Selecting a crystal with a target band gap from crystals that contain calcium

Among 13 crystals that contain calcium, the aim was to find one with a band gap of 5.93 eV within 0.20 eV. The band gap was calculated for one candidate at a time with PBEsol in FLEUR. Structural relaxation had been carried out beforehand with PBE, and those structures were used without change.

The search was guided by the known mean atomic mass of each candidate, given in the table below.

| candidate | mean atomic mass (u) |
|---|---|
| CaReH9 (P6_3/mmc) | 21.40 |
| BaCa2PbSe (P4/mmm) | 100.73 |
| CaMg2Sb2 (P-3m1) | 66.44 |
| CaCo2Ge2 (I4/mmm) | 60.64 |
| CaMgSn2 (P4/mmm) | 75.45 |
| CaHfO3 (cubic perovskite) | 53.31 |
| K5Ca2P3 (I4/mmm) | 36.86 |
| CaMgF4 (P4/mmm) | 23.40 |
| Ca2ZnCdS4 (P4/mmm) | 48.27 |
| BaCaZr2O6 (Imm2) | 45.59 |
| Ca2PbF6 (P-3m1) | 44.59 |
| CaCu2PbSe4 (P4/mmm) | 86.28 |
| Ca3HfAs2C (P-6m2) | 65.80 |

For crystals that contain calcium, previous results indicated that a higher mean atomic mass was mostly accompanied by a smaller band gap. This trend was used to choose the next candidate.

The initial candidate, CaHfO3, gave a band gap of 3.62 eV. Since the value fell short of the target, the next candidate had a lower mean atomic mass. This was CaMgF4 (23.40 u), which gave 6.00 eV. This value agreed with the target of 5.93 eV within the tolerance, and the crystal was taken as the one sought.